### Target mean nearest-neighbour distance for TaNb4VN6 (P-6): search over strain along [1-100] under uniaxial stress

This search targets a mean nearest-neighbour distance of 2.0667 Å, within 0.0004 Å, for TaNb4VN6 (P-6), varying the strain along [1-100] under uniaxial stress. All runs use r2SCAN in VASP 6.6.1. Runs can be performed at -1, 0, +1 and +2 %, and at no other setting.

At 0 %, the first run yields 2.0723 Å. It is known that stretching a crystal usually moves its atoms apart. As the value was too high, the search moved to -1 %, and the result was 2.0665 Å. The deviation from the target is within the tolerance. The search therefore ends.